This search looks for the strain along [100] under uniaxial stress that brings the volume per atom of Ti2TaAl8W (Imm2) to 15.85 Å³, to within 0.01 Å³, using PET-OMat-S calculations in UPET. Only the settings -0.75, 0, +0.75 and +1.5 % are supported for runs.

A first calculation at 0 % gives 15.77 Å³.

+1.5 % is chosen next because the value is too low and stretching a crystal usually gives it more volume. The calculation returns 15.85 Å³.

This value is close enough to the target, and the search stops here.